Among 11 crystals that contain calcium, one with a formation energy of −0.48 eV/atom, within 0.10 eV/atom, is sought. Each candidate gets its own MACE-MPA-0 calculation in MACE.

From earlier calculations, volume per atom for each candidate is as follows.

| candidate | structure | volume per atom (Å³) |
|---|---|---|
| SrCaO2 | P-6m2 | 15.93 |
| CaAl8InCo2 | Cmmm | 18.24 |
| Ba2Ca2CdPd3O8 | P4/mmm | 16.16 |
| Sr3CaMg8 | P3m1 | 30.66 |
| CaHf2PbO6 | P4/mmm | 14.09 |
| Ca2Mg2CdO5 | Immm | 12.23 |
| CaCoPdAs2 | I-4m2 | 17.97 |
| CaZnCd2O4 | P3m1 | 16.11 |
| Ca2TeSe | R3m | 40.67 |
| CaTi2PbO6 | I-42m | 12.07 |
| CaGe2PbO6 | Fm-3m | 11.52 |

Among crystals that contain calcium, a larger volume per atom has mostly gone with a higher formation energy in earlier results, so that guides which candidate to try.

Starting with CaAl8InCo2: −0.29 eV/atom. Since the value is too high, Ba2Ca2CdPd3O8 is tried next for its smaller volume per atom of 16.16 Å³. It gives −1.71 eV/atom. Linear estimate from the last two results: a volume per atom of about 17.96 Å³. Next is CaCoPdAs2 (17.97 Å³), the closest left, with −0.60 eV/atom. Nothing found after three runs. Going by the results and the search rule, the volume per atom sought lies between 17.97 Å³ and 18.24 Å³. No remaining candidate sits in that interval. The nearest result was that of CaCoPdAs2, −0.60 eV/atom.